Goal: find the share of Te replaced by S at which the electron affinity of Bi2Te3 (single layer) reaches 4.566 eV, within 0.040 eV. Calculations with PBE+rVV10L in VASP answer this. The crystal structures had been relaxed with PBE before these calculations. Possible settings: 0, 50, 83.3 and 100 % only.

Starting at 83.3 %: 5.322 eV. Too high. With one point the direction is unknown, so the next run is at 0 %, giving 4.551 eV. Target reached within the tolerance after two runs, so no further runs are needed.